A crystal with the wanted band gap among crystals of three elements

We look for a crystal among 10 crystals of three elements with a band gap of 4.30 eV, to within 0.20 eV. Each run covers one candidate, with PW91 in GPAW. Relaxation of the structures was done earlier, with LDA. The mean atomic mass is available for all candidates:

```
candidate  structure  mean atomic mass (u)
TiGeC2        P6_3mc                  36.1
Ni3Ag3Sn2       Pmm2                  92.1
ZnSnP2          Aem2                  61.5
LaLuO3          P3m1                  72.4
Li8TiO6       P6_3cm                  13.3
FeAsS         P2_1/c                  54.3
GePbO4        Pmn2_1                  57.3
SiGeO4       P-42_1m                  27.5
Hf2Al3Au        R-3m                 105.8
Si4GeC          Imm2                  32.8
```

Among crystals of three elements, a higher mean atomic mass has mostly gone with a smaller band gap in earlier results, and the choice follows this.

The first calculation, for ZnSnP2, gives 0.60 eV.

The result is below the target, so the next candidate has a lower mean atomic mass. Li8TiO6, at 13.3 u, gives 4.26 eV.

That matches the target of 4.30 eV, so this crystal is the one sought. The search ends after two runs.